The target is a formation energy of -0.712 eV/atom, within 0.080 eV/atom, among 9 crystals that contain niobium. Calculations with PBEsol in VASP 6.6.1 were done for one candidate at a time.

The following table lists the known mean atomic mass of each candidate.

\begin{tabular}{lr}
\hline
candidate & mean atomic mass (u) \\
\hline
Ti3NbCo8 (R3m) & 59.00 \\
Zr3HfNbN5 (Imm2) & 61.51 \\
Nb4V2C3N3 (C2/m) & 45.96 \\
TaNbAs2 (Imm2) & 105.92 \\
TaNbRh6 (P4/mmm) & 111.41 \\
RbLiTaNbO6 (R3m) & 46.23 \\
TiNbC2 (P4/mmm) & 41.20 \\
CsNaNb2O6 (P4/mmm) & 43.77 \\
NbAlCoPt (Pmmm) & 93.48 \\
\hline
\end{tabular}

Among crystals that contain niobium, previous results show that the formation energy is mostly higher where the mean atomic mass is higher, so the choice was guided by the mean atomic mass.

For the first candidate, RbLiTaNbO6, the formation energy is -2.625 eV/atom. Since the result is too low, I moved to TaNbRh6, whose mean atomic mass is higher at 111.41 u, and this gives -0.584 eV/atom. The last two results give a linear estimate of about 107.32 u for the mean atomic mass. Among those left, TaNbAs2 comes nearest at 105.92 u, and its result is -0.674 eV/atom. This is close enough to -0.712 eV/atom to meet the tolerance, so this crystal is the one that was wanted.